Band gap of SiC (wurtzite) as a function of thickness of a hydrogen-capped film with (11-20) faces

Calculations with PBEsol in SIESTA were used to find the thickness of a hydrogen-capped film with (11-20) faces giving SiC (wurtzite) a band gap of 2.909 eV, within 0.030 eV. Runs were possible only at the following settings: 6.2, 7.7, 9.2 and 10.8 Å.

A first run at 10.8 Å gave 2.638 eV. After the first run at an extreme setting gave a value that was too low, the search was limited to settings on one side. The result for 7.7 Å was 2.913 eV. This was within the tolerance, and the search ended after two runs.